Using r2SCAN in the unnamed code, I searched for the thickness of a film with (10-10) faces at which the electron affinity of InN (wurtzite) equals 4.49 eV, within a tolerance of 0.02 eV. Please keep in mind that the runs are restricted to 6.1, 9.2, 12.3 and 15.3 Å.

The first run, at 15.3 Å, gave 4.94 eV. With the extreme setting of the first run giving too high a result, every remaining candidate lay on a single side of it. Of these, 12.3 Å was tried next, and the calculation returned 4.86 eV. The value moved toward the target without reaching it. Continuing in the same direction, the run at 9.2 Å gave 4.74 eV. The direction was right, though the step was too small. A run further on, at 6.1 Å, gave 4.49 eV. As this is within the tolerance, no further runs were needed. The search took four runs in total.